## Search among crystals that contain tungsten for a given effective electron mass

Among 14 crystals that contain tungsten, one with an effective electron mass of 0.29 mₑ, within 0.05 mₑ, is to be found. Candidates are calculated one at a time with PBE in VASP 6.6.1. Known band gap of the candidates, from previous calculations:

```json
[
  {"candidate": "TiCu2WO6", "structure": "R3", "band gap (eV)": 0.506},
  {"candidate": "WPb2O5", "structure": "Pnma", "band gap (eV)": 1.707},
  {"candidate": "WGeO5", "structure": "Pmc2_1", "band gap (eV)": 2.220},
  {"candidate": "WPbO4", "structure": "I4_1/amd", "band gap (eV)": 3.776},
  {"candidate": "HgWTeO6", "structure": "P-42_1m", "band gap (eV)": 2.295},
  {"candidate": "MgWH2O5", "structure": "P-1", "band gap (eV)": 4.645},
  {"candidate": "Na2TiWO6", "structure": "R3", "band gap (eV)": 2.250},
  {"candidate": "CsScWMoO8", "structure": "P3m1", "band gap (eV)": 3.782},
  {"candidate": "TiAg2WS6", "structure": "R3", "band gap (eV)": 0.346},
  {"candidate": "RbSrLaWO6", "structure": "F-43m", "band gap (eV)": 2.533},
  {"candidate": "Rb2ZrWCl6", "structure": "P-3m1", "band gap (eV)": 0.406},
  {"candidate": "WMoTeO9", "structure": "P3m1", "band gap (eV)": 1.329},
  {"candidate": "ZnWO4", "structure": "P2/c", "band gap (eV)": 2.845},
  {"candidate": "Cs2HfWCl6", "structure": "P-3m1", "band gap (eV)": 0.532}
]
```

Previous results for crystals that contain tungsten indicate that a larger band gap mostly comes with a larger effective electron mass. Candidates were chosen with this in mind.

1. WPb2O5 is calculated first. Its effective electron mass comes out as 0.80 mₑ.
2. To bring the result down, Cs2HfWCl6 is calculated next, with a smaller band gap of 0.532 eV. It gives 0.12 mₑ.
3. The value lies below the target. A larger band gap is therefore sought, and WMoTeO9, at 1.329 eV, gives 0.60 mₑ.

Between 0.532 eV and 1.329 eV is where the band gap of the wanted crystal is expected to lie, according to the results obtained and the rule followed. No untried candidate is found there, so the search is ended without a match. Of the crystals computed, Cs2HfWCl6 came closest, at 0.12 mₑ. In total, three runs were made.